This section finds, by r2SCAN+rVV10 calculations in VASP, the biaxial strain in the (0001) plane at which the volume per atom of Ga2Ge2S5 (P-3m1) comes within 0.04 Å³ of 18.70 Å³. Calculations are available only at -3.6, -2.4, -1.2 and 0 %.

An initial calculation at -2.4 % gives 18.45 Å³. The result is too low. The next setting, 0 %, was taken on the side indicated by the fact that stretching a crystal usually gives it more volume. It gave 18.98 Å³. A straight line through the last two runs reaches the target at about -1.3 %. The nearest available setting is -1.2 %, which gives 18.71 Å³. This meets the target within the tolerance. No further runs were made.